Crystals of space group Cc screened by formation energy

Among 11 crystals of space group Cc, one with a formation energy of −1.6853 eV/atom, within 0.0900 eV/atom, was sought. Each candidate was calculated in turn with PBE in VASP 6.6.1. Before the search, the mean nearest-neighbour distance of each candidate was already known from earlier calculations:

\begin{tabular}{lr}
\hline
candidate & mean nearest-neighbour distance (Å) \\
\hline
Mg2HfGeO6 & 1.882 \\
MgAgAsS3 & 2.369 \\
TiSiN2O & 1.719 \\
CuPdIr2B2 & 2.143 \\
Cd3TeSeS & 2.640 \\
Al2GaP3 & 2.383 \\
In3SbP2 & 2.625 \\
AlGa2Sb3 & 2.691 \\
AlGaO3 & 1.804 \\
GaSbTe3 & 2.706 \\
Si5GeN8 & 1.747 \\
\hline
\end{tabular}

Candidates were chosen using a trend seen in earlier results for crystals of space group Cc, where a larger mean nearest-neighbour distance mostly came with a higher formation energy.

The search began with Si5GeN8, whose formation energy came out as −0.9215 eV/atom.

The value exceeded the target, so the search moved to a smaller mean nearest-neighbour distance, taking TiSiN2O (1.719 Å). It gave −1.7071 eV/atom.

This crystal met the target of −1.6853 eV/atom and was therefore the one sought.